At what pressure does the Fermi velocity of SnPb (I-4m2) equal 12.697 ×10⁵ m/s to within 0.040 ×10⁵ m/s? This is determined by r2SCAN calculations in VASP 6.6.1. The atomic positions and cell shapes come from an earlier relaxation with PBE. Calculations are available only at the following settings: 0, 1, 2 and 4 GPa.

At 0 GPa the calculation yields 12.203 ×10⁵ m/s. An extreme setting was used first and gave a value below the target. The search is thus confined to the settings on the opposite side, of which 1 GPa is taken next. It yields 12.453 ×10⁵ m/s. From the last two runs a linear estimate gives about 2.0 GPa, so the next run is at 2 GPa, the nearest setting to it. It returns 12.681 ×10⁵ m/s. The tolerance is met, and no further runs are needed. The search took three runs.